Tuning the mean nearest-neighbour distance of Ba2CaTeO6 (Fm-3m) by pressure

The task is to locate the pressure for which the mean nearest-neighbour distance of Ba2CaTeO6 (Fm-3m) equals 2.150 Å, with a tolerance of 0.002 Å. All runs use r2SCAN+SOC in the unnamed plane-wave code. Runs can be carried out at 0, 3, 6 and 12 GPa, and at no other settings.

Starting at 0 GPa, the calculation returns 2.174 Å. As the result is too high and pressure usually brings the atoms closer together, the search moves to 3 GPa. That run gives 2.161 Å. The last two runs, joined by a straight line, point to roughly 5.5 GPa. Since 6 GPa is the nearest setting available, it is calculated next and gives 2.149 Å. In total three runs were needed, as this result falls within the tolerance.